## Screening crystals that contain copper by transverse speed of sound

This search goes through 15 crystals that contain copper looking for a transverse speed of sound of 2.537 km/s within 0.070 km/s. The transverse speed of sound of each candidate comes from a separate PET-MAD-S 1.6 calculation in UPET. The table below lists the volume per atom of each candidate, taken from earlier calculations.

```
candidate     structure  volume per atom (Å³)
Al4CuW             Cmme                16.107
MgIn4CuS8         F-43m                21.741
CuAuGe2           P-3m1                17.311
Cu4AuSn           F-43m                14.158
Cu3SbTe4           C2/m                24.001
InCuPdBi           P3m1                20.450
AlCuO2         P6_3/mmc                 9.925
Cu4SiGeTe6           Cm                26.499
Al2CdCu           P-3m1                18.618
Cu3Rh        Cu3Au type                12.163
CdCu2SnTe4         Aem2                30.451
CaCuN          P6_3/mmc                13.384
CuCl        zinc blende                19.125
CuIr2W           P4/mmm                14.038
AlCuBrN      I2_12_12_1                16.322
```

Previous results for crystals that contain copper show transverse speed of sound mostly decreasing as volume per atom increases, so the candidates are chosen with that in mind.

Our first calculation is for CaCuN, with a result of 3.235 km/s. We need to come down, so we try Al2CdCu, whose volume per atom of 18.618 Å³ is larger. The calculation gives 2.379 km/s. Going by a straight line through the last two points, the target should sit at a volume per atom of about 17.652 Å³. The best match still available is CuAuGe2, with 17.311 Å³. Its result is 1.796 km/s. The result for CuAuGe2 moved away from the target, against the rule of thumb, so volume per atom is clearly not the only thing that matters. We need to go up, so we try CuIr2W, whose volume per atom of 14.038 Å³ is smaller. The calculation gives 2.498 km/s. This crystal meets the target within the tolerance. The search took four runs in total.